The volume per atom of TaNbN (P31m) should reach 13.75 Å³ within 0.02 Å³. The share of N replaced by C is varied to find the point. Method: PET-MAD-S 1.6, program: UPET. Calculations can be done for 0, 33.3, 66.7 and 100 % and for no other settings.

Starting point: 100 %. Result: 13.87 Å³. An extreme setting was used for the first run. The value it gave was too high. The search can only move one way from there. 33.3 % came next. It gave 13.56 Å³. The last two points on a straight line give about 74 % for the target. The run goes to 66.7 %, the nearest option, and gives 13.75 Å³. This lies within the tolerance. The search ends.

All runs are listed below in the order they were made.

| share replaced (%) | volume per atom (Å³) |
|---|---|
| 100 | 13.87 |
| 33.3 | 13.56 |
| 66.7 | 13.75 |